Which of 10 films that contain arsenic has an ionisation energy of 5.394 eV, within 0.030 eV? The ionisation energy was calculated for one candidate at a time with r2SCAN in GPAW. The crystal structures used here had previously been relaxed with PBEsol. Values of the band gap from earlier calculations are available for all candidates and are shown in the table.

| candidate | crystal structure | film | band gap (eV) |
|---|---|---|---|
| Ga3SbAs2(11-20) | P3m1 | 8.2 Å | 1.091 |
| Ga4InAs5(100) | I-4 | 4.6 Å | 0.695 |
| Cd2AsCl(11-20) | R3m | 4.4 Å | 2.213 |
| CdGeAs2(110) | I-42d | 12.6 Å | 0.798 |
| Al3As2P(11-20) | P3m1 | 4.0 Å | 2.345 |
| AlGa2As3(010) | Imm2 | 18.1 Å | 1.181 |
| Ga2AsP(11-20) | R3m | 7.8 Å | 1.379 |
| GaAs(110) | zinc blende | 4.0 Å | 1.875 |
| AlTlAsP(11-20) | P3m1 | 10.3 Å | 0.858 |
| GaAlAs2(11-20) | R3m | 4.0 Å | 2.022 |

For films that contain arsenic, earlier results indicate that the ionisation energy is mostly higher where the band gap is larger. The choice of candidates follows this tendency.

A first calculation on CdGeAs2(110) yields 5.212 eV. The value lies below the target. Ga3SbAs2(11-20), whose band gap is larger at 1.091 eV, is therefore calculated next and gives 5.037 eV. The result for Ga3SbAs2(11-20) does not follow the expected trend and moves away from the target. The band gap is therefore only a partial guide, and further candidates are considered. The next candidate is GaAs(110), selected for its larger band gap of 1.875 eV, since the previous value was too low. Its result is 5.492 eV. To lower the result, a candidate with a smaller band gap is needed. Ga2AsP(11-20), at 1.379 eV, gives 5.427 eV. The last two results define a straight line. It reaches the target at a band gap of about 1.127 eV. Among those left, AlGa2As3(010) is closest, at 1.181 eV, and gives 5.377 eV. For AlGa2As3(010), the value of 5.377 eV is close enough to 5.394 eV, and the search is complete.